### Using the pressure to bring the lattice parameter a of LaLuAl2O6 (P-3m1) to a wanted value

Using VASP and r2SCAN, we search for the pressure at which LaLuAl2O6 (P-3m1) reaches a lattice parameter a of 3.4470 Å within 0.0050 Å. Calculations are available only at the following settings: 0, 3, 6, 9 and 12 GPa.

A first calculation at 0 GPa returns 3.5405 Å.
Physics tells us that pressure usually shortens the lattice parameters. With the current value too high, the search moves to 3 GPa, which gives 3.5151 Å.
The linear estimate from the last two runs is about 11.0 GPa. Taking the nearest setting, 12 GPa, we find 3.4476 Å.
That value lies close enough to the target of 3.4470 Å, and the search stops after three runs.